Goal for Zr2Hf3C2N3 (R3m): find the biaxial strain in the (0001) plane that gives a volume per atom of 11.971 Å³, to within 0.030 Å³. Runs are done in VASP at the PBE level. Calculations are limited to -1.6, -0.8, 0, +0.8 and +1.6 %.

First run at 0 %: 12.237 Å³. Current value too high. As stretching a crystal usually gives it more volume, −0.8 % is the setting to try now. It gives 12.103 Å³. The last two runs, joined by a straight line, put the target near −1.59 %. Next is −1.6 %, the nearest available, with 11.972 Å³. This meets the target of 11.971 Å³. Search ends.